The aim is to determine at which share of Sn replaced by Ge the lattice parameter a of Sn4SeS7 (P3m1) reaches 3.60 Å, within 0.01 Å. This is addressed with calculations at the PBE+D3(BJ) level in GPAW 26.7.0. Calculations are available only at 0, 25, 50, 75 and 100 %.

Initially, a run is made at 75 %. It returns 3.50 Å. The value is lower than the target. To establish which way to proceed, a second calculation is performed at 100 %, which yields 3.43 Å. A straight line through the last two runs reaches the target at about 39 %. The nearest available setting lies at 50 %, where the result is 3.56 Å. On a linear estimate from the last two points, the target would be met at about 35 %. A run at 25 %, the nearest setting available, gives 3.63 Å. Although 3.60 Å lies between the results for 25 % and 50 %, which are adjacent among the available settings, both results lie outside the tolerance. The best available setting is therefore 25 %, with 3.63 Å. Linear interpolation between the two gives approximately 36 % as the point where the target would be met.

For reference, all runs are collected in the table below in chronological order.

| share replaced (%) | a (Å) |
|---|---|
| 75 | 3.50 |
| 100 | 3.43 |
| 50 | 3.56 |
| 25 | 3.63 |